### Screening crystals that contain tin for a target minimum direct gap

I was looking for one among 8 crystals that contain tin with a minimum direct gap of 3.07 eV, to within 0.10 eV. Each candidate was calculated in turn in VASP 6.6.1 using MVS. The structures were not relaxed in these runs, as that had already been done with r2SCAN. Here is the mean atomic mass for each candidate, which was known beforehand.

```
candidate	mean atomic mass (u)
Si3Ge4Sn (R3m)	61.69
GeSn3O8 (C2/m)	46.40
Cu2HgSnSe4 (I-42m)	95.28
Mg2SnO4 (Imma)	33.05
HfSnO4 (Cmmm)	60.20
Cd2SnO4 (Imma)	58.22
TiSnO4 (Cmmm)	38.43
Si2GeSn3N8 (Cm)	42.64
```

In earlier results for crystals that contain tin, the minimum direct gap was mostly smaller when the mean atomic mass was higher, which I used to pick the next candidate.

1. The first candidate was Cu2HgSnSe4, and its minimum direct gap came out as 0.30 eV.
2. That was too low, so I took a crystal with a lower mean atomic mass next: Cd2SnO4, with a mean atomic mass of 58.22 u. It gave 1.19 eV.
3. The result fell short, so the next pick was Mg2SnO4, which has a lower mean atomic mass (33.05 u). That gave 3.85 eV.
4. Joining the last two results with a straight line gave about 40.43 u for the mean atomic mass needed. I picked TiSnO4 (38.43 u), the nearest one left, and got 2.29 eV.

No untried candidate had a mean atomic mass between 33.05 u and 38.43 u, which is where the results and the search rule placed the crystal we were after. I closed the search at that point. The closest value came from TiSnO4, at 2.29 eV.